Which of these 10 crystals that contain zinc has an effective hole mass of 0.186 mₑ, within 0.010 mₑ? The effective hole mass is calculated with PBEsol+D3(BJ) in GPAW, one candidate at a time.

For each candidate, the band gap is known from earlier calculations:

```
candidate              band gap (eV)
LiZnSb (half-Heusler)           0.73
ZnHgS2 (R3m)                    0.44
ZnAlAsSe (R3m)                  1.45
ZnSiN2 (R3m)                    0.78
MgZn2SeS2 (P3m1)                1.85
LiZnP (half-Heusler)            1.07
Zn3BeS4 (P3m1)                  2.67
CaZn2SeS2 (P3m1)                1.66
ZnTe (zinc blende)              1.44
Zn2CdSeS2 (P3m1)                1.33
```

As a guide, earlier results show that crystals that contain zinc with a larger band gap mostly have a larger effective hole mass.

The search starts with LiZnP, which gives 0.224 mₑ. Too high. Moving to a smaller band gap, the next choice is ZnSiN2 (0.78 eV), which yields 0.598 mₑ. With ZnSiN2, the result went the wrong way. The band gap alone does not decide the outcome, and the search carries on. To bring the value down, a crystal with a smaller band gap is needed. ZnHgS2, with a band gap of 0.44 eV, gives 0.176 mₑ. This is the crystal that was being looked for, so the search ends here.